# Which of the crystals of space group Pmma that contain tin has the wanted formation energy

Our goal is a formation energy of -0.322 eV/atom, within 0.060 eV/atom, among 9 crystals of space group Pmma that contain tin. We run PBE in VASP on one candidate at a time.

From earlier calculations we already know the volume per atom of every candidate. The values are collected here:

```
candidate,volume per atom (Å³)
ZnGeSnO4,13.47
Fe2CuSn2,16.41
SiSn,27.67
LaCrSn4,25.40
CuAuSn2,21.70
ZnCdSnO4,13.43
SnSiO4,22.62
ErFeSn4,23.99
Ni2PdSn2,16.34
```

Earlier results for crystals of space group Pmma that contain tin show that those with a larger volume per atom mostly have a higher formation energy. We use this to guide the choice.

Our first candidate, ZnGeSnO4, gives a formation energy of -1.292 eV/atom.

That is too low, so we move to a crystal with a larger volume per atom: CuAuSn2, at 21.70 Å³. It gives -0.086 eV/atom.

Too high. We pick Fe2CuSn2, whose volume per atom is smaller at 16.41 Å³, and obtain 0.046 eV/atom.

The result for Fe2CuSn2 breaks the rule of thumb, a reminder that the volume per atom is not the only factor. The search continues. We are above the target. The next crystal, Ni2PdSn2, has a smaller volume per atom (16.34 Å³) and gives -0.348 eV/atom.

This is the one we were looking for, found after four runs.